Candidates from a set of 10 films with (100) faces are calculated in turn, with PBEsol in VASP 6.6.1, until one has an ionisation energy within 0.100 eV of 5.981 eV. Earlier calculations give the band gap for every candidate. The values are as follows.

<table>
<tr><th>candidate</th><th>crystal structure</th><th>film</th><th>band gap (eV)</th></tr>
<tr><td>In5As4P(100)</td><td>I-4</td><td>9.6 Å</td><td>0.9</td></tr>
<tr><td>SiGe(100)</td><td>I-4m2</td><td>5.9 Å, H-capped</td><td>1.3</td></tr>
<tr><td>MgCdSe2(100)</td><td>Pmn2_1</td><td>8.5 Å</td><td>2.0</td></tr>
<tr><td>Mg3H2Cl4(100)</td><td>I4/mmm</td><td>14.6 Å</td><td>4.0</td></tr>
<tr><td>Zn2HgTe2Se(100)</td><td>Imm2</td><td>6.4 Å</td><td>1.2</td></tr>
<tr><td>Si5Ge2C3(100)</td><td>C2</td><td>15.3 Å</td><td>0.4</td></tr>
<tr><td>AlGa2As2N(100)</td><td>I-4m2</td><td>3.7 Å</td><td>0.4</td></tr>
<tr><td>Zn2GeSnAs4(100)</td><td>I-4</td><td>8.6 Å</td><td>0.2</td></tr>
<tr><td>Sc2InN3(100)</td><td>C2/m</td><td>14.4 Å</td><td>0.3</td></tr>
<tr><td>SiO2(100)</td><td>P4_12_12</td><td>10.0 Å</td><td>2.2</td></tr>
</table>

Earlier results for films with (100) faces show that those with a larger band gap mostly have a higher ionisation energy. This guides the choice.

The first candidate is In5As4P(100). Its ionisation energy comes out as 4.950 eV. The value lies below the target. Next comes MgCdSe2(100), which has a larger band gap, namely 2.0 eV, and gives 6.039 eV. The result matches the target of 5.981 eV within the tolerance. This crystal is the one looked for.